Using UPET with PET-OMat-S, candidates among 14 crystals of space group P4/mmm are calculated one by one until one has a longitudinal speed of sound of 4.50 km/s, within 0.10 km/s. From previous calculations, the mean nearest-neighbour distance of each candidate is listed below.

| candidate | mean nearest-neighbour distance (Å) |
|---|---|
| Al4CoNiPt2 | 2.60 |
| PdRuSi2 | 2.58 |
| Zn3InSe3S | 2.69 |
| Ti2PN | 2.33 |
| Co2NiPt | 2.56 |
| Fe4Ni3Pt | 2.53 |
| CoCuW2 | 2.65 |
| Zn2Ru4GeSn | 2.65 |
| ScInN2 | 2.30 |
| NiCu2Ru | 2.54 |
| NbAl3Ni2 | 2.55 |
| Mn2CdNi | 2.62 |
| FeNi5Pt2 | 2.57 |
| Al2TeS | 2.79 |

Choice of candidate uses a trend from earlier results: among crystals of space group P4/mmm, those with a larger mean nearest-neighbour distance mostly have a lower longitudinal speed of sound.

1. For Fe4Ni3Pt, taken first, the longitudinal speed of sound is 5.25 km/s.
2. Since the value is too high, a crystal with a larger mean nearest-neighbour distance is chosen next. This is Mn2CdNi, with 2.62 Å, and it gives 4.42 km/s.

That matches. Search done after two runs.